We search 10 crystals that contain titanium for one with a shear modulus of 67.55 GPa, give or take 4.00 GPa, running LDA in GPAW 26.7.0 for one candidate at a time. Earlier calculations give the formation energy for each candidate, listed in the table below.

| candidate | structure | formation energy (eV/atom) |
|---|---|---|
| Ti3InN4 | Pm-3m | -1.35 |
| TiNiSi | half-Heusler | -0.85 |
| TiAlCu2 | Heusler | -0.34 |
| TiNiGe | half-Heusler | -0.78 |
| TiSiC2 | P-4m2 | -0.01 |
| TiTaCN | P4/mmm | -1.37 |
| TiInCu2 | Heusler | -0.18 |
| TiSiO4 | Cmmm | -3.17 |
| TiRhSb | half-Heusler | -0.86 |
| TiGaCu2 | Heusler | -0.29 |

For crystals that contain titanium, earlier results link a higher formation energy to a lower shear modulus in most cases. That guides which candidate comes next.

Starting candidate TiGaCu2. Result: 54.02 GPa.

That is too low, so we move to a crystal with a lower formation energy: TiNiGe, at -0.78 eV/atom. It gives 96.15 GPa.

From the last two results, a straight line places the target at a formation energy of about -0.45 eV/atom. TiAlCu2, with -0.34 eV/atom, lies closest and yields 67.42 GPa.

The result meets the target of 67.55 GPa, so this crystal is the answer.